## Searching crystals that contain bismuth for a target elastic constant C33

The task is to find, among 9 crystals that contain bismuth, one with an elastic constant C33 of 57.6 GPa, to within 2.0 GPa. Each candidate is calculated separately with PET-OMat-S in UPET 0.3.1. For each candidate, the mean nearest-neighbour distance is already known from previous calculations:

| candidate | structure | mean nearest-neighbour distance (Å) |
|---|---|---|
| VCrBi2 | P-3m1 | 2.8546 |
| CuAuSnBi | P3m1 | 2.7306 |
| GaInBi2 | P3m1 | 2.8511 |
| AlBiO3 | R3c | 1.9850 |
| Pt4Bi7Sb | R3 | 2.7859 |
| CdGeBiN | P3m1 | 2.2087 |
| SrAg2BiP | I4mm | 2.8374 |
| ZrCdBi2 | R-3m | 3.2474 |
| CuAgSnBi | P3m1 | 2.7317 |

For crystals that contain bismuth, previous results suggest a simple guide: where the mean nearest-neighbour distance is larger, the elastic constant C33 is mostly lower. The candidates are picked with this in mind.

For CuAgSnBi, the first candidate, the calculated elastic constant C33 is 73.1 GPa.

Since the result lies above the target, we turn to a crystal with a larger mean nearest-neighbour distance. This is SrAg2BiP, at 2.8374 Å, and it gives 56.9 GPa.

This is close enough to 57.6 GPa, so this crystal is the answer to the search.